## Search for a given change in volume per atom in point defects in crystals that contain copper

Aim: among 11 point defects in crystals that contain copper, find one with a change in volume per atom of −1.0 %, within 0.2 %. Candidates are calculated one by one with HSEsol in the unnamed code. The table lists the distance to the site's neighbours of each candidate, as known from earlier calculations.

| candidate | crystal structure | defect | mean distance to neighbours (Å) |
|---|---|---|---|
| GaCuSe2 | I-42d | O-doped, cell of 40 atoms | 2.281 |
| Cu3Ge | P6_3/mmc | Ag-doped, cell of 24 atoms | 2.664 |
| Cu3Pd | Cu3Au type | 3.7% Au | 2.655 |
| InCuTe2 | I-42d | Ag-doped, cell of 32 atoms | 2.729 |
| BaCu6As2 | P4/mmm | P-doped, cell of 36 atoms | 2.327 |
| Cu3AsSe4 | I-42m | 16.7% Cd | 2.630 |
| InCuSe2 | I-42d | W-doped, cell of 40 atoms | 2.427 |
| CuBC4N4 | P-43m | Al-doped, cell of 40 atoms | 1.826 |
| Cu2GeS3 | Imm2 | Zn-doped, cell of 30 atoms | 2.328 |
| GaCuO2 | Pna2_1 | 12.5% Al | 1.761 |
| Cu2AuPd6Sn3 | Pmmm | 25% Ga | 2.798 |

Since a larger distance to the site's neighbours has mostly meant a larger change in volume per atom for point defects in crystals that contain copper in earlier results, the next candidate is picked by its distance to the site's neighbours.

First candidate: O-doped GaCuSe2, with a change in volume per atom of −1.8 %. Since the result falls short of the target, the next candidate is chosen with a larger distance to the site's neighbours. This is W-doped InCuSe2, with a distance to the site's neighbours of 2.427 Å, and its calculation yields −1.0 %. This crystal is the one the search was looking for.